How to pick, from crystals that contain titanium, a crystal with a given maximum zone-centre phonon frequency without LO shift

In this example we have 10 crystals that contain titanium and want to find one whose maximum zone-centre phonon frequency without LO shift is 261 cm⁻¹, within 20 cm⁻¹. The maximum zone-centre phonon frequency without LO shift is calculated for one candidate at a time, using PET-MAD-S 1.6 in UPET.

The mean nearest-neighbour distance of each candidate is already known from earlier calculations, and the table below lists it.

```
candidate   structure  mean nearest-neighbour distance (Å)
Ti2VAlO8          I-4                               1.8032
TiIr2W         P4/mmm                               2.7307
TiWN             P3m1                               2.0921
HfTiO4          I-4m2                               1.9818
Ti2SiGe          Pmmm                               2.6185
Zr2Ti2CN3        R-3m                               2.2066
ZrTiNb2N4        C2/m                               2.1674
Ti4SiC3      P6_3/mmc                               2.1882
TiW4             Fmmm                               2.7388
TiMoSi2Ge2       F222                               2.5560
```

Earlier work on crystals that contain titanium shows a trend that helps here, since a larger mean nearest-neighbour distance tends to come with a lower maximum zone-centre phonon frequency without LO shift. Following this trend, we can pick the next candidate more sensibly.

Our first choice is HfTiO4. Its maximum zone-centre phonon frequency without LO shift turns out to be 676 cm⁻¹. This is too high, so we next try a crystal with a larger mean nearest-neighbour distance: Ti2SiGe, whose mean nearest-neighbour distance is 2.6185 Å. It gives 376 cm⁻¹. Since the result is too high, the next candidate should have a larger mean nearest-neighbour distance. TiW4, at 2.7388 Å, gives 216 cm⁻¹. From a linear estimate based on the last two results, the target lies at a mean nearest-neighbour distance of about 2.7050 Å. Among those left, TiIr2W is nearest (2.7307 Å) and gives 270 cm⁻¹. Since this result falls within the tolerance, we have found the crystal that matches 261 cm⁻¹, after four runs.